This section describes a search for the pressure that brings the mean nearest-neighbour distance of InAlN2 (P3m1) to 1.95 Å, with a tolerance of 0.01 Å. All runs use PET-MAD-S 1.6 in UPET. Runs are possible at the following settings only: 0, 5, 10, 15 and 20 GPa.

The initial setting is 15 GPa, for which the calculation gives 1.91 Å. The next setting is 10 GPa, since the value so far is too low and pressure usually brings the atoms closer together. The run with 10 GPa returns 1.92 Å. From a linear estimate based on the last two results, the target is expected near -5.0 GPa. The closest setting that can be used is 0 GPa, where 1.95 Å is obtained. With this result inside the tolerance, the search is complete after three runs.